The question is which pressure brings the mean nearest-neighbour distance of B2AsN (P-4m2) to 1.7745 Å, within 0.0010 Å. Each run uses r2SCAN in VASP. Runs can be made at 0, 3, 6 and 9 GPa and at no other settings.

Run one: 6 GPa, with 1.7659 Å. The value so far is too low. Since pressure usually brings the atoms closer together, the next run uses 3 GPa, which gives 1.7744 Å. That is close enough to 1.7745 Å, within tolerance, so no further run is made.